Search among crystals that contain scandium for a target volume per atom

This search looked for a volume per atom of 25.6 Å³, within 0.6 Å³, among 10 crystals that contain scandium. The volume per atom was computed candidate by candidate with PBE in VASP 6.6.1. Known values of the mean atomic mass for the candidates were as follows.

```
candidate   structure  mean atomic mass (u)
PrScO            Fmm2                  67.3
ScSb2N3        P4/mmm                  55.1
LaScF2         P6/mmm                  55.5
Sc2GaSbAs2      P-4m2                  71.9
ScInTeSe          R3m                  91.6
KScSe2           Pmmn                  60.5
Sc2NF3           P6mm                  26.8
ScH2           I4_122                  15.7
ScAl3            Immm                  31.5
Sc2AsSe          Fmmm                  61.0
```

Earlier data on crystals that contain scandium linked a higher mean atomic mass with a larger volume per atom in most cases. This relation, limited to crystals that contain scandium, directed the search.

Candidate 1, ScSb2N3, gave a volume per atom of 16.6 Å³. Since the value fell short of the target, ScInTeSe was chosen for its higher mean atomic mass of 91.6 u. Its result was 28.6 Å³. Since the value exceeded the target, Sc2GaSbAs2 was chosen for its lower mean atomic mass of 71.9 u. Its result was 25.2 Å³. It matched 25.6 Å³ within the tolerance, which identified it as the crystal looked for. The search took three runs.